Calculations with r2SCAN in VASP are used, one candidate at a time, to find which of 9 crystals of space group P2_1/c has a volume per atom of 14.381 Å³ to within 0.200 Å³.

Each candidate's mean atomic mass is known in advance, as the following table shows.

```
candidate	mean atomic mass (u)
ScOF	26.65
GeS2O6	25.86
GeSe2O6	36.29
CuBO2	26.59
InAgBr4	90.38
GeTe2O6	47.09
GeSnO4	42.56
TaPO	75.97
HfSnO4	60.20
```

As earlier results for crystals of space group P2_1/c show, those with a higher mean atomic mass tend to have a larger volume per atom, which serves as a guide in choosing candidates. First, GeSnO4 is calculated, giving a volume per atom of 10.678 Å³. Since the value is too low, a crystal with a higher mean atomic mass is chosen next. This is HfSnO4, with 60.20 u, and it gives 12.299 Å³. From a straight line through the last two points, a mean atomic mass of about 82.86 u should meet the target. The nearest candidate left is TaPO, at 75.97 u, giving 14.412 Å³. The tolerance is satisfied, which identifies this crystal as the one the search was looking for.